## Setting the volume per atom of W (bcc) by adjusting the biaxial strain in the (110) plane

At which biaxial strain in the (110) plane does the volume per atom of W (bcc) reach 16.113 Å³, within 0.020 Å³? Calculations with PW91 in VASP answer this. Only the settings -0.75, 0, +0.75 and +1.5 % are available for the runs, so the answer has to be one of these.

We start at +0.75 %. The result is 16.376 Å³. The value so far is too high. Since stretching a crystal usually gives it more volume, the next setting to try is -0.75 %, which gives 16.105 Å³. That result is close enough to 16.113 Å³, and the search stops after two runs. If we interpolate between the runs, exactly 16.113 Å³ corresponds to about -0.706 %.